The question is which of 11 crystals of three elements has an effective hole mass of 0.135 mₑ, to within 0.030 mₑ. The effective hole mass is calculated for one candidate at a time with r2SCAN in the unnamed plane-wave code.

The table below gives the band gap of every candidate, taken from earlier calculations.

| candidate | band gap (eV) |
|---|---|
| Ca2In2O5 (C2/c) | 1.67 |
| SrAg2S2 (I4_1/amd) | 2.49 |
| ZrIn2F6 (C2/m) | 2.94 |
| Cu4SO (P-43m) | 1.46 |
| BaBe3O4 (P-62c) | 4.80 |
| ZrSi3C4 (P3m1) | 1.11 |
| Sc3Al2N5 (I4/mmm) | 0.70 |
| Zn5Te3S2 (R3m) | 0.79 |
| LuY3O6 (Cm) | 4.71 |
| In3AsP2 (P-4m2) | 0.68 |
| Si4PbC5 (P3m1) | 0.39 |

Earlier results for crystals of three elements show that those with a larger band gap mostly have a larger effective hole mass, which guides the choice here.

1. Starting with SrAg2S2: 0.512 mₑ.
2. As the result is above the target, the next candidate should have a smaller band gap. ZrSi3C4, at 1.11 eV, comes out at 0.464 mₑ.
3. Too high. Moving to a smaller band gap, we try In3AsP2 (0.68 eV), which gives 0.128 mₑ.

This crystal is the one sought, and the search ends.